We search among 9 crystals of space group P3m1 for one whose Debye temperature equals 476 K to within 10 K. Each candidate is calculated in turn, using PET-OMat-S in UPET 0.3.1. Earlier calculations give the mean nearest-neighbour distance of each candidate, and these values are listed in the table below.

| candidate | mean nearest-neighbour distance (Å) |
|---|---|
| Al4GaB7N12 | 1.6266 |
| Hf5NbCN5 | 2.2590 |
| Ta2WMoP4 | 2.4935 |
| ZrVN2 | 2.1680 |
| YInN2 | 2.2128 |
| Ga3SbAs2 | 2.5208 |
| TiSnPbC | 2.2808 |
| HfNbAlN3 | 2.1314 |
| HfNbRuN3 | 2.1731 |

Among crystals of space group P3m1, a larger mean nearest-neighbour distance has mostly gone together with a lower Debye temperature in earlier results, and the search uses this to decide which candidate to try.

1. Taking TiSnPbC first, we obtain 234 K.
2. The result falls short of the target. We therefore choose HfNbAlN3, with its smaller mean nearest-neighbour distance of 2.1314 Å, and the calculation gives 578 K.
3. Drawing a straight line through the two latest results, we expect the target near a mean nearest-neighbour distance of 2.1757 Å. The closest remaining candidate is HfNbRuN3 (2.1731 Å), which yields 485 K.

With that, the search is over, since this crystal matches the target within the tolerance after three runs.